**Finding the biaxial strain in the (0001) plane that gives ZnBeS2 (R3m) the wanted mean nearest-neighbour distance**

Goal: find the biaxial strain in the (0001) plane at which the mean nearest-neighbour distance of ZnBeS2 (R3m) reaches 2.1857 Å, within 0.0010 Å. Calculations with MACE-MPA-0 in MACE 0.3.16 answer this. Calculations are available at -1.6, -0.8, 0, +0.8 and +1.6 % and at no other settings.

At 0 % the result is 2.1754 Å. Next run: +0.8 %, chosen because the value is too low and stretching a crystal usually moves its atoms apart. It gives 2.1807 Å. A linear estimate from the last two runs points to about +1.55 %. The closest available setting, +1.6 %, gives 2.1860 Å. Close enough to 2.1857 Å, and the search stops here.

All runs above, in order of execution:

| strain (%) | mean nearest-neighbour distance (Å) |
|---|---|
| 0 | 2.1754 |
| 0.8 | 2.1807 |
| 1.6 | 2.1860 |